**Progress report: searching crystals that contain phosphorus for a given minimum direct gap**

The task is to find, among 9 crystals that contain phosphorus, a crystal whose minimum direct gap is 2.976 eV to within 0.100 eV. Each candidate is calculated separately using GPAW with PBE0@PBE. Before these calculations, the structures had been relaxed with PBEsol.

The mean atomic mass of each candidate is already known and is listed below.

\begin{tabular}{lrr}
\hline
candidate & structure & mean atomic mass (u) \\
\hline
Al2Ga3InP6 & P-4m2 & 47 \\
AlIn4As3P2 & C2 & 77 \\
Al2GaAsP2 & Cm & 43 \\
Li5PO & F-43m & 12 \\
Ga3As2P & P6\_3mc & 65 \\
AuSbP2O7 & C2 & 45 \\
AlGa3P4 & Pmm2 & 45 \\
AlPO4 & I-4 & 20 \\
AlInAsP & Pm & 62 \\
\hline
\end{tabular}

Earlier results for crystals that contain phosphorus show that those with a higher mean atomic mass mostly have a smaller minimum direct gap, and I used this to guide my choice.

First I calculated Ga3As2P, and the minimum direct gap is 2.229 eV.

The value is below the target. I therefore chose AlInAsP, with its lower mean atomic mass of 62 u, and got 2.393 eV.

Since the result is too low, I moved to Al2Ga3InP6, whose mean atomic mass is lower at 47 u. The result is 2.779 eV.

Drawing a straight line through the two latest results suggests a mean atomic mass of roughly 39 u. The closest remaining crystal is Al2GaAsP2, at 43 u, which yields 2.954 eV.

With this result, I have found the crystal I was looking for, after four runs.